**Finding the share of Ge replaced by Si that gives Ge5Sn3 (Cm) a wanted lattice parameter a**

At which share of Ge replaced by Si does the lattice parameter a of Ge5Sn3 (Cm) reach 15.89 Å, within 0.02 Å? This is answered with PBE calculations in VASP. The available settings are 0, 40, 60, 80 and 100 %. Runs at other values are not possible.

Run 1 is at 80 %. It gives 15.71 Å. The value is below the target. With a single point the direction is not yet known, so we try 40 % next and get 15.89 Å. The result falls within the tolerance. No further runs are needed.